# Adjusting pressure to reach a target volume per atom in TaW3C2 (P6_3/mmc)

The question is at which pressure the volume per atom of TaW3C2 (P6_3/mmc) reaches 12.57 Å³, within 0.02 Å³. We answer it with PBEsol calculations in GPAW. Keep in mind that the calculations are available at 0, 4, 8 and 12 GPa and at no other settings.

Starting at 8 GPa, we obtain 12.42 Å³.

The current value is too low, and pressure lowers the volume per atom. This points to 0 GPa as the next setting. The run gives 12.74 Å³.

Drawing a straight line through the last two results, the target falls at about 4.2 GPa. The nearest setting we can use is 4 GPa. It gives 12.57 Å³.

This is acceptably close to the target of 12.57 Å³, so the search is complete.